Determining the share of Ca replaced by Sr that yields a target shear modulus in Ca3BiN (Pm-3m)

The aim is to determine the share of Ca replaced by Sr at which the shear modulus of Ca3BiN (Pm-3m) reaches 40.1 GPa to within 0.4 GPa. The question is addressed through calculations with PBEsol in VASP. Runs were possible at 0, 33.3, 66.7, 83.3 and 100 % only, and the discussion below is confined to these settings.

The search begins at 83.3 %, where the result is 40.9 GPa. This value is above the target, and a single run does not reveal in which direction the setting should change. A second calculation is therefore made at 66.7 %, giving 42.2 GPa. From the last two runs, a linear estimate gives about 94 %. Of the available settings, 100 % lies closest, and it yields 39.9 GPa. This is sufficiently close to the target value of 40.1 GPa, and the search ends here.